**Finding the biaxial strain in the (0001) plane that gives MoTeS (R3m) the right minimum direct gap**

The aim here is to find the biaxial strain in the (0001) plane at which the minimum direct gap of MoTeS (R3m) reaches 1.15 eV, within 0.01 eV. Calculations with rev-vdW-DF2 in VASP provide the answer. Because runs can only be performed at -2.4, -1.6, -0.8 and 0 %, the question comes down to choosing among these settings.

A first calculation at 0 % yields 1.32 eV. The search began at the edge of the range, where the result turned out too high. That narrowed the options to settings on one side only, and the following run, with -0.8 %, gives 1.26 eV.

A straight line through the last two runs reaches the target at about -2.27 %. The nearest available setting is -2.4 %, which gives 1.15 eV. The result sits close enough to the target to count as a hit, and the search finishes after three runs.